Out of 12 crystals of space group P4/nmm, we look for one with a transverse speed of sound of 1.466 km/s, within 0.090 km/s, and compute the transverse speed of sound one candidate at a time with PET-OMAD-S in UPET. The table gives the mean atomic mass of each candidate, which we know from the start:

```
candidate  mean atomic mass (u)
WSiAs                      95.6
KNaTe                      63.2
BaAgTeF                    97.9
HfAg                      143.2
ZrWN                       96.4
ZrVN                       52.1
CsLiSe                     72.9
TiMo2N                     63.4
BaIF                       94.4
LiBeAs                     30.3
Mg2Ge                      40.4
TaSiBi                    139.3
```

Among crystals of space group P4/nmm, a higher mean atomic mass mostly goes with a lower transverse speed of sound, judging by earlier results. That guides our choice here.

Our first calculation, for Mg2Ge, gives a transverse speed of sound of 3.001 km/s.

The result is above the target, so we go for a higher mean atomic mass. With BaAgTeF, at 97.9 u, we get 1.520 km/s.

This crystal fits 1.466 km/s, and the search ends here after two runs.